Among 11 crystals that contain hafnium, one is sought whose Debye temperature equals 545.5 K within 10.0 K. The candidates are calculated one after the other with MACE-MPA-0 in MACE.

Earlier calculations give the following values of volume per atom for the candidates.

| candidate | structure | volume per atom (Å³) |
|---|---|---|
| HfPtSe2S2 | Imm2 | 22.9 |
| Ba2ZrHfO6 | Fm-3m | 15.1 |
| HfTaSi2 | R-3m | 17.7 |
| Hf4Hg3SnO12 | Im-3 | 13.4 |
| Zr2Hf3CN4 | R3m | 12.0 |
| HfTiN2 | P4/mmm | 10.8 |
| ScHf3Al2Ga2 | C2/m | 18.5 |
| KHf2AlO6 | Amm2 | 18.4 |
| Zr2Hf3CN4 | Immm | 12.0 |
| Hf2BC | R-3m | 13.4 |
| HfVN2 | P4/mmm | 10.5 |

The choice is guided by earlier results for crystals that contain hafnium: where the volume per atom is larger, the Debye temperature mostly takes a smaller value.

The first candidate is Hf4Hg3SnO12, whose Debye temperature comes out as 340.5 K. Since the value is too low, a candidate with a smaller volume per atom is chosen, namely HfTiN2 (10.8 Å³). The calculation gives 562.1 K. Since the value is too high, a candidate with a larger volume per atom is chosen, namely Zr2Hf3CN4 (R3m) (12.0 Å³). The calculation gives 537.8 K. The calculation for Zr2Hf3CN4 (R3m) gives 537.8 K, which lies within the tolerance. The search therefore ends after three runs.